Finding a crystal with a wanted band gap among crystals of space group Cm that contain sulfur

The question was which of 10 crystals of space group Cm that contain sulfur has a band gap of 0.20 eV, within 0.05 eV. The band gap had to be calculated with r2SCAN+D3(BJ) in VASP 6.6.1 for one candidate at a time. The calculations used crystal structures that had previously been relaxed with PBE+D3(BJ).

The known values of mean atomic mass for the candidates are these:

| candidate | mean atomic mass (u) |
|---|---|
| In2SeS | 85.17 |
| In4Se3S | 91.03 |
| AlGa2In3Se4S2 | 74.24 |
| Sn5Se7S3 | 82.84 |
| AlInS3 | 47.60 |
| BiSb3Te5S | 124.43 |
| Ga3In3Se4S2 | 77.80 |
| BeSnS2 | 47.96 |
| Sb6Te6Se2S | 112.41 |
| AlGaIn4Se3S3 | 74.09 |

Among crystals of space group Cm that contain sulfur, a higher mean atomic mass has mostly gone together with a smaller band gap in earlier results, and this guided the search.

The first candidate was Sb6Te6Se2S, for which the band gap came out as 0.35 eV. As the value was too high, I moved to BiSb3Te5S, whose mean atomic mass of 124.43 u is higher. It gave 0.17 eV. This is the crystal I was looking for, so the search ends here.